**Finding the number of layers at which WMo2S6 (Cm) has the band gap we want**

Take WMo2S6 (Cm). We change its number of layers until the band gap is 0.96 eV, within 0.04 eV. The calculations are optB88-vdW, done in SIESTA 5.4.2. Before these calculations, the crystal structures had been relaxed. The method for that was PBE+D3(BJ). The catch is that runs exist for 1, 2, 3 and 4 layers and for nothing in between.

First try: 4 layers. That gives 0.85 eV. At the extreme setting used first, the computed value is too low. The remaining settings lie on a single side, and 3 layers is taken next. It gives 0.95 eV. That is close enough to the target. The search took two runs.